The question is at which biaxial strain in the (11-20) plane the mean nearest-neighbour distance of AlInO3 (R3c) reaches 1.942 Å, within 0.001 Å. Calculations with PBEsol in SIESTA answer it. Runs are available only at 0, +1.5, +3 and +4.5 %.

Run one is at +4.5 % and gives 1.958 Å.

So far the result is too high. Because stretching a crystal usually moves its atoms apart, the search moved to +3 %. That run gave 1.953 Å.

A straight line through the last two runs reaches the target at about -0.3 %. The nearest available setting is 0 %. It gives 1.942 Å.

The target of 1.942 Å is reached within the tolerance. The search ends here after three runs.

The following table gives every run from the text above. The rows follow the order of the runs.

```
strain (%)  mean nearest-neighbour distance (Å)
4.5                                       1.958
3                                         1.953
0                                         1.942
```